The question here is at which biaxial strain in the (001) plane the minimum direct gap of Si3Ge5 (Cm) comes to 0.445 eV, to within 0.006 eV. Calculations with r2SCAN in VASP are used to find it. Calculations can be run only at the settings 0, +0.5, +1 and +1.5 %.

We start with +1.5 % and obtain 0.325 eV. Since the first run sat at an extreme setting and gave too low a value, only one direction is left to search. The next run used +1 %. It gave 0.372 eV. A straight line through the last two runs reaches the target at about +0.22 %. The nearest setting available is 0 %, which gives 0.443 eV. This is within the tolerance, so the search ends here.